Target: a Young's modulus of 345.97 GPa, within 9.00 GPa. Candidates: 16 crystals of three elements. Method: SevenNet-l3i5 in SevenNet, one crystal per run. For each candidate we already have the volume per atom from previous calculations, as listed here:

| candidate | volume per atom (Å³) |
|---|---|
| YAsO4 (I4_1/amd) | 13.6 |
| ZrTa3Si8 (Amm2) | 15.5 |
| MgGeAs2 (Pna2_1) | 25.6 |
| NbPbO3 (cubic perovskite) | 14.0 |
| Ti7NbN8 (C2/m) | 9.8 |
| CsRbGa6 (Cm) | 26.5 |
| Fe2Co3Pt3 (P4mm) | 12.8 |
| AsNO (I2_12_12_1) | 15.8 |
| Al2CoCu2 (R3m) | 12.9 |
| MoTeO6 (P4mm) | 14.3 |
| Ru8Si7Ge (R3) | 13.5 |
| AuHgGe8 (C222) | 21.0 |
| TiPd4Ge (P-6m2) | 15.4 |
| Si4Ge3C (P-43m) | 18.7 |
| BiAsS4 (I4_1/a) | 23.3 |
| Sc2ZnAl (P4/mmm) | 18.9 |

In earlier results for crystals of three elements, candidates with a larger volume per atom mostly showed a lower Young's modulus. That trend guides the selection here.

First up is CsRbGa6, with a calculated Young's modulus of 25.62 GPa. Since the value is too low, the next choice is Ti7NbN8, whose volume per atom of 9.8 Å³ is smaller. It yields 348.57 GPa. That meets the requirement, and this crystal is the one the search was after. The search took two runs.